Choosing the biaxial strain in the (001) plane for a target density in Fe4Ni3 (Immm)

Our goal here: a density of 8.815 g/cm³ for Fe4Ni3 (Immm), within 0.030 g/cm³, by choosing the right biaxial strain in the (001) plane. All runs are done with PBEsol in VASP. You can pick from -3.6, -2.4, -1.2 and 0 %, and no other settings are possible for the runs.

Starting at -3.6 %, we obtain 9.140 g/cm³. We know that stretching a crystal usually lowers its density. With the current value too high, that points towards -1.2 %, and the run there gives 8.873 g/cm³. The direction was right but the step was too small. Going on to 0 %, we get 8.730 g/cm³. No available setting hits the target. The settings -1.2 % and 0 % are neighbours, and 8.815 g/cm³ falls between their results without either coming close enough. The best we have is -1.2 %, which gives 8.873 g/cm³. Interpolating linearly between them, the target would be reached at about -0.7 %.